Using PBEsol in VASP, the density of states near the Fermi level is calculated for one candidate after another, in order to find which of 12 crystals that contain hafnium reaches 0.259 states/eV per atom within 0.040 states/eV per atom. The table below lists the volume per atom of each candidate, as obtained in earlier calculations.

| candidate | structure | volume per atom (Å³) |
|---|---|---|
| HfNbVN3 | Imm2 | 10.3 |
| ZrHfC2 | P4/nmm | 12.5 |
| ZrHf | R-3m | 21.9 |
| Li2HfVO4 | P4/mmm | 9.1 |
| Y3HfN4 | Cmmm | 13.4 |
| HfTiSi2 | Pmn2_1 | 15.6 |
| HfTaN | P4/nmm | 14.2 |
| Ba3Hf3Al2 | P-4m2 | 27.8 |
| Zr2HfNb2N5 | Immm | 11.2 |
| HfTiTa2N4 | P2/m | 10.4 |
| Hf2TaNbGe4 | Pmmm | 17.3 |
| HfGaNi2 | Heusler | 13.5 |

The choice is guided by earlier results for crystals that contain hafnium: where the volume per atom is larger, the density of states near the Fermi level is mostly higher as well.

1. The first candidate is ZrHf, whose density of states near the Fermi level comes out as 1.439 states/eV per atom.
2. The result lies above the target. The next choice is therefore Li2HfVO4, whose volume per atom of 9.1 Å³ is smaller. Its result is 0.261 states/eV per atom.

This crystal is therefore the one sought, and the search ends.